# Selecting among crystals of space group I4/mmm that contain chlorine by Debye temperature

This section identifies which of 9 crystals of space group I4/mmm that contain chlorine reaches a Debye temperature of 178.1 K to within 7.0 K. Each candidate is calculated in turn with PET-OMAD-S in UPET. For each candidate, the volume per atom from earlier calculations is given below.

| candidate | volume per atom (Å³) |
|---|---|
| Pb4CCl4 | 24.36 |
| Ba3In2Cl2O5 | 18.62 |
| K3BrCl2 | 32.09 |
| Cs2Cd2Br5Cl | 32.18 |
| Ag3BrCl2 | 21.12 |
| Ca4CCl4 | 21.06 |
| K2Na3Cl5 | 25.74 |
| CsK3I2Cl2 | 40.33 |
| Cs3KI2Cl2 | 46.94 |

For crystals of space group I4/mmm that contain chlorine, earlier results indicate that the Debye temperature is mostly lower where the volume per atom is larger. This trend guides the search.

1. The first candidate is CsK3I2Cl2, with a calculated Debye temperature of 144.9 K.
2. To raise the result, we select Cs2Cd2Br5Cl, with a smaller volume per atom of 32.18 Å³. Its value is 177.4 K.

With a result matching 178.1 K, this crystal is the one sought, identified after two runs.